The aim is a mean nearest-neighbour distance of 3.291 Å for PbTe (rock salt), within 0.001 Å, and the setting to vary is the strain along [111] under uniaxial stress. Each run is a PBE calculation in VASP. For this question I work with the settings -1.5, -0.75, 0, +0.75 and +1.5 % only, because those are the ones at which a run can be done.

I begin at 0 %, which gives 3.285 Å.

The current result is too low. I use the fact that stretching a crystal usually moves its atoms apart, so +1.5 % is the natural next step. It gives 3.290 Å. That is within the tolerance, so I stop here.